## Candidates for a given formation energy among crystals that contain potassium

The question addressed is which of 12 crystals that contain potassium has a formation energy of -0.3656 eV/atom, within 0.0600 eV/atom. The formation energy is calculated one candidate at a time with PBEsol in Quantum ESPRESSO 7.5.

Below, the candidates are listed together with their volume per atom, known from earlier calculations.

| candidate | volume per atom (Å³) |
|---|---|
| KCaZrBiO6 (F-43m) | 14.078 |
| CsKGe2Cl6 (P4/mmm) | 27.870 |
| KLaHf2O6 (P4/mmm) | 13.555 |
| K4ZnAsP (R3m) | 33.917 |
| K2MnAuF6 (Fm-3m) | 15.758 |
| KCuH2O2 (C2) | 13.761 |
| CsKPdF6 (F-43m) | 18.171 |
| KInO2 (R-3m) | 16.749 |
| K2MoO4 (spinel) | 17.217 |
| KAg3Cl4 (Pm-3m) | 22.098 |
| KTiPBr (R3m) | 23.353 |
| KYS2 (R-3m) | 24.957 |

In choosing candidates, use is made of earlier results for crystals that contain potassium, in which a higher formation energy was mostly found where the volume per atom was larger. A first calculation was made for KTiPBr, giving -0.9396 eV/atom. Since the result was too low, CsKGe2Cl6 was chosen next for its larger volume per atom of 27.870 Å³. A value of -1.3641 eV/atom was obtained. Contrary to the rule of thumb, CsKGe2Cl6 gave a value further from the target, which shows that the volume per atom does not decide the matter alone. The search was then continued. Since the result was too low, K4ZnAsP was chosen next for its larger volume per atom of 33.917 Å³. A value of -0.4000 eV/atom was obtained. The result matches the target, -0.3656 eV/atom, and this crystal is accepted. The search is completed after three runs.